The search covers 10 crystals that contain cobalt, with the aim of finding a density of 8.851 g/cm³ (tolerance 0.200 g/cm³). Candidates were calculated one after another with MACE-MPA-0 in MACE 0.3.16. For all candidates, the mean atomic mass is already known and is given in the following table.

```
candidate,mean atomic mass (u)
Y2FeCo3B4 (C222),45.4
CoIr (R-3m),125.6
YAlCo3Si (P-6m2),53.5
Fe3Co2Pd7 (P-4m2),85.9
TiTaCo8Cu2 (R3m),68.9
Al2CoCu (P3m1),44.1
Ba2CoAgAs2 (Pmm2),98.6
Co2AgAu (P-6m2),105.7
CdCoB2 (Amm2),48.2
CoCu3 (Imm2),62.4
```

Among crystals that contain cobalt, a higher mean atomic mass has mostly gone with a higher density in earlier results, and the selection was made accordingly.

The first candidate is CoIr, with a density of 16.054 g/cm³. To lower the result, a candidate with a lower mean atomic mass was selected: CoCu3, with 62.4 u. It gives 8.850 g/cm³. The result matches the target of 8.851 g/cm³ within the tolerance, so this is the crystal sought.